At which strain along [100] under uniaxial stress does the mean nearest-neighbour distance of YGa2InO6 (Cm) come to 1.965 Å, within 0.001 Å? I settle this with PBE calculations in VASP. The set of settings I can compute is fixed to -2.4, -1.2, 0, +1.2 and +2.4 %, and no other setting can be checked.

My first calculation is at 0 %, with a result of 1.969 Å. The last run left the value too high. Given that stretching a crystal usually moves its atoms apart, the next setting should be −2.4 %. With it I get 1.962 Å. A straight line through the last two runs reaches the target at about −1.4 %. The nearest available setting is −1.2 %, which gives 1.965 Å. With this the target is met, and I close the search after three runs.

Below, the runs described in this protocol are given in the order in which I made them.

```
strain (%)  mean nearest-neighbour distance (Å)
0                                         1.969
−2.4                                      1.962
−1.2                                      1.965
```